**How to tune the uniaxial stress of NiCuHg2 (P4/mmm) through the strain along [001] under uniaxial stress**

For NiCuHg2 (P4/mmm), we want to find the strain along [001] under uniaxial stress at which the uniaxial stress comes to 0.29 GPa, within 0.04 GPa. We answer this with calculations using PW91 in VASP 6.6.1. It helps to know from the start that runs are possible only at -1.6, -0.8, +0.8 and +1.6 % and at no setting in between.

The search starts at +1.6 %, where the result is 0.58 GPa. At this point the result is too high. Here a basic fact helps us: more stretching needs more tensile stress. Following it, we choose -0.8 % for the next run and obtain -0.13 GPa. A linear estimate from the last two runs puts the target at about +0.62 %. The nearest setting we can use is +0.8 %, which gives 0.27 GPa. This is close enough to the target of 0.29 GPa, so the search ends after three runs.